Determination of the biaxial strain in the (010) plane that gives AlGaIn2O6 (Cm) a specified mean nearest-neighbour distance

Calculations with PBEsol in VASP are used to find the biaxial strain in the (010) plane that brings the mean nearest-neighbour distance of AlGaIn2O6 (Cm) to 1.9114 Å within 0.0007 Å. Calculations are available only at the following settings: -0.5, 0, +0.5 and +1 %.

A first calculation at 0 % yields 1.9161 Å.

At this stage the result is too high. It is known that stretching a crystal usually moves its atoms apart. The search therefore moves to −0.5 %, where the value is 1.9117 Å.

The search ends at −0.5 %, where the value is 1.9117 Å, within the tolerance of the target.